The question here is which strain along [111] under uniaxial stress gives Si (diamond) a transverse strain of −0.180 %, within 0.030 %. It is answered by a series of PBE calculations in ABINIT. Calculations are available only at the settings -2, -1, +1 and +2 %.

Starting at −2 %, the calculation produces 0.359 %.

It is established that a crystal that is stretched in one direction usually shrinks across it. Since the value so far is too high, the search moved to +1 %, where the calculation gave −0.166 %.

Since this value is within the tolerance of the target value, no further runs are needed.